### Dependence of the volume per atom of ZrWMo2N4 (P-3m1) on biaxial strain in the (0001) plane

The aim is to find the biaxial strain in the (0001) plane at which the volume per atom of ZrWMo2N4 (P-3m1) reaches 10.76 Å³, within 0.04 Å³. This is determined by calculations with PET-OMat-S in UPET 0.3.1. The runs are restricted to the settings -2.4, -1.2, 0, +1.2 and +2.4 %.

The search was started at +2.4 %, where a value of 10.95 Å³ was obtained.

It is known that stretching a crystal usually gives it more volume. Because the current value is too high, 0 % was chosen next, and it yielded 10.61 Å³.

A linear estimate from the last two results places the target near +1.1 %. The closest available setting is +1.2 %, which gave 10.79 Å³.

This lies within the tolerance, and the search was completed.